Using the unnamed code with LDA, I determine at which uniaxial strain along z the band gap of Ga2O3 (corundum) is 3.18 eV, to within 0.01 eV. The set of settings I can compute is fixed to -2.25, -1.5, -0.75 and 0 %, and no other setting can be checked.

My first calculation is at 0 %, with a result of 3.04 eV. -0.75 % is my second choice: the first run sat at one end of the available settings and returned a value that was too low, so the remaining options all lie on one side. The run with -0.75 % gives 3.11 eV. I estimate the target at about -1.50 % with a straight line through the previous two runs. Running at -1.5 %, the nearest setting, I obtain 3.17 eV. With this the target is met, and I close the search after three runs.